## Finding the strain along [11-20] under uniaxial stress at which ZnAlGaO4 (R3m) reaches a chosen volume per atom

The task is to find the strain along [11-20] under uniaxial stress at which ZnAlGaO4 (R3m) has a volume per atom of 10.62 Å³, to within 0.01 Å³, using calculations with PET-OMat-S in UPET. For this task, the runs have been set up at -3, -1.5, 0, +1.5 and +3 % and at no other settings.

The first calculation, at -1.5 %, yields 10.65 Å³.

Our current result is too high, and we know that stretching a crystal usually gives it more volume. This tells us which side of the range to search, and the next run, with -3 %, gives 10.62 Å³.

The result is within the accepted tolerance, so we can stop.